## Finding the share of Ga replaced by In that gives Ga6As5P (Cm) a target formation energy

Calculations with PBEsol in VASP 6.6.1 are used to find out at which share of Ga replaced by In the formation energy of Ga6As5P (Cm) equals -0.3297 eV/atom, to within 0.0070 eV/atom. Calculations are possible at 0, 16.7, 50, 83.3 and 100 %. Settings in between these values are not covered.

Starting at 16.7 %, the calculation returns -0.2918 eV/atom. The value is too high. Since one run alone does not tell which direction lowers it, a second run follows at 50 %, giving -0.2416 eV/atom. That step was in the wrong direction, so the next run is placed on the opposite side, at 0 %. It gives -0.3267 eV/atom. The search is complete after three runs, because this value is within the tolerance.